# Search over biaxial strain in the (001) plane for a chosen volume per atom of Li2AlGaO4 (C222_1)

Target: a volume per atom of 11.013 Å³ for Li2AlGaO4 (C222_1), within 0.030 Å³. Calculations with PBE in VASP 6.6.1 search over biaxial strain in the (001) plane. Runs can be made at -2, -1, 0, +1 and +2 % and at no other settings.

A first calculation at +2 % yields 11.440 Å³. The current value is too high. As stretching a crystal usually gives it more volume, the search steps to 0 % and obtains 11.162 Å³.

On a straight line through the last two points, the target lies at about −1.1 %. A run at the nearest setting, −1 %, gives 11.031 Å³. That is close enough to 11.013 Å³, within tolerance, so no further run is made.